**Which biaxial strain in the (001) plane gives NaLiC2 (C2/c) the wanted volume per atom**

I looked for the biaxial strain in the (001) plane that gives NaLiC2 (C2/c) a volume per atom of 15.32 Å³, allowing 0.02 Å³ either way. The calculations use PBE in Quantum ESPRESSO. The available runs cover -1.5, -0.75, 0, +0.75 and +1.5 % and nothing in between.

Starting at 0 %, I obtain 15.06 Å³. At this point the value was too low, and it is known that stretching a crystal usually gives it more volume. Following that, I tried +1.5 %, which gave 15.31 Å³. This lies close enough to the target of 15.32 Å³, and I stopped after two runs.